## Finding the pressure at which AlGaIn2O6 (P-6m2) reaches a target density

The aim is to find the pressure at which AlGaIn2O6 (P-6m2) has a density of 6.288 g/cm³, to within 0.020 g/cm³. I use PBE in Quantum ESPRESSO. Available settings: 0, 3, 6 and 9 GPa. Calculations at other settings are not possible.

I start at 0 GPa and obtain 6.054 g/cm³. The value so far is too low. Since pressure raises the density, I moved to 3 GPa, which gives 6.155 g/cm³.

Fitting a straight line to the last two runs, I expect the target near 7.0 GPa. The run at 6 GPa, the nearest option, gives 6.248 g/cm³. Right direction, but too short a step. I continue to 9 GPa and get 6.340 g/cm³. I stop here without a hit. The target, 6.288 g/cm³, falls between the results for the adjacent settings 6 GPa and 9 GPa, and neither result is close enough. I record 6 GPa as the closest, with 6.248 g/cm³, and a linear estimate of about 7.3 GPa for the point where 6.288 g/cm³ would be reached.